### Setting the minimum direct gap of SrHfO3 (R-3) by biaxial strain in the (0001) plane

At what biaxial strain in the (0001) plane does the minimum direct gap of SrHfO3 (R-3) reach 6.10 eV, within 0.02 eV? Calculations with HSE06 in the unnamed code answer this. The geometries come from an earlier relaxation with r2SCAN. Calculations can be done for -1, 0, +1 and +2 % and for no other setting.

The first run, at -1 %, gives 6.37 eV.

The result is too high, and the first run sat at the edge of the range. So only one direction is left. Running +1 % gives 6.11 eV. The target is 6.10 eV, and this result lies within the tolerance. We stop here.